Candidates: 11 crystals of three elements. Wanted: a maximum zone-centre phonon frequency without LO shift of 376.0 cm⁻¹, tolerance 20.0 cm⁻¹. The maximum zone-centre phonon frequency without LO shift is computed candidate by candidate with PBE in SIESTA 5.4.2.

Known mean atomic mass of each candidate:

| candidate | structure | mean atomic mass (u) |
|---|---|---|
| ZnCdTe2 | R3m | 108.25 |
| ZrTaCl6 | Fm-3m | 60.61 |
| Ti3TaSi4 | Pmmm | 54.61 |
| ZrCrN2 | P-6m2 | 42.81 |
| TiSiC2 | P6_3mc | 24.99 |
| ZnCdTe2 | P3m1 | 108.25 |
| HfNiSi | half-Heusler | 88.42 |
| Ba3LaPb2 | Immm | 160.88 |
| Ga2NiPt | P4/mmm | 98.30 |
| AlCoAg | I4mm | 64.59 |
| TiMoSi2 | P-6m2 | 50.00 |

Earlier results for crystals of three elements show a trend. Those with a higher mean atomic mass mostly have a lower maximum zone-centre phonon frequency without LO shift. This guides the choice of the next candidate.

Starting candidate: ZnCdTe2 (P3m1), with 162.9 cm⁻¹. That is too low. Next comes a crystal with a lower mean atomic mass: AlCoAg, at 64.59 u. It gives 312.6 cm⁻¹. Linear estimate from the last two results: mean atomic mass of about 46.10 u. Nearest remaining candidate: ZrCrN2, 42.81 u. Result: 607.4 cm⁻¹. The two latest results on a straight line point to a mean atomic mass near 59.91 u. Of the remaining crystals, ZrTaCl6 is closest, with 60.61 u. It gives 386.2 cm⁻¹. This crystal fits. The search is complete after four runs.